We have 9 crystals that contain zinc and want one with a bulk modulus of 49.51 GPa, give or take 2.00 GPa. The bulk modulus is calculated with PBEsol, using the unnamed code, for one crystal at a time.

Earlier calculations provide the mean nearest-neighbour distance for all candidates, listed here.

```
candidate   structure  mean nearest-neighbour distance (Å)
ZnCdSi2As4        I-4                                 2.40
ZnAg2GeTe4        I-4                                 2.65
ZnGeP2          P-4m2                                 2.33
HfTiZn2O6          R3                                 1.95
Zn2AlAgSO3         Cm                                 1.95
Zn2CdCu        P4/mmm                                 2.60
Y3Zn2Cu        P4/mmm                                 3.00
ThLa3Zn2         Fmm2                                 3.01
Zn4Te2SeS        P2/m                                 2.64
```

Among crystals that contain zinc, a larger mean nearest-neighbour distance has mostly gone with a lower bulk modulus in earlier results. This tells us where to look first.

For Zn2AlAgSO3, our first candidate, the calculation gives 112.44 GPa.

That is too high, so we turn to a crystal with a larger mean nearest-neighbour distance: ZnCdSi2As4, with 2.40 Å. It gives 70.77 GPa.

A linear estimate from the last two results points to a mean nearest-neighbour distance near 2.63 Å. The closest remaining candidate is Zn4Te2SeS (2.64 Å), which gives 74.92 GPa.

The result for Zn4Te2SeS moved away from the target, against the rule of thumb. So mean nearest-neighbour distance is not all that counts, and we carry on with the search. To bring the result down, we pick a crystal with a larger mean nearest-neighbour distance, namely ThLa3Zn2 at 3.01 Å. The calculation gives 51.06 GPa.

So this crystal fits the target within the tolerance, and we stop here.